## Progress report: share of P replaced by As and the mean nearest-neighbour distance of ZnSiP2 (I-42d)

For ZnSiP2 (I-42d), I want to know at which share of P replaced by As the mean nearest-neighbour distance equals 2.3248 Å to within 0.0040 Å. I run UPET with PET-OMAD-S at a series of settings to find out. I can only run calculations at the following settings: 0, 25, 50, 75 and 100 %.

I started at 100 %, which gives 2.3874 Å. Since the first value, taken at one end of the available settings, was too high, the remaining candidates all lie on a single side. Next comes 50 %, and it gives 2.3143 Å. The runs at 50 % and 100 % lie on either side of the target. At 75 %, between the two, I get 2.3250 Å. That is close enough to the target of 2.3248 Å, and the search ends here.